Finding the strain along [0001] under uniaxial stress that gives FeBO3 (R-3c) a target volume per atom

We look for the strain along [0001] under uniaxial stress at which FeBO3 (R-3c) has a volume per atom of 9.303 Å³, within 0.007 Å³, using MACE-MPA-0 calculations in MACE. Calculations are available only at the following settings: -0.8, 0, +0.8 and +1.6 %.

The first run, at +1.6 %, gives 9.402 Å³. The value so far is too high. Since stretching a crystal usually gives it more volume, the next run moves to 0 %, which gives 9.301 Å³. Here the result meets the tolerance, and the search ends. The runs, interpolated, give about +0.032 % as the setting for exactly 9.303 Å³.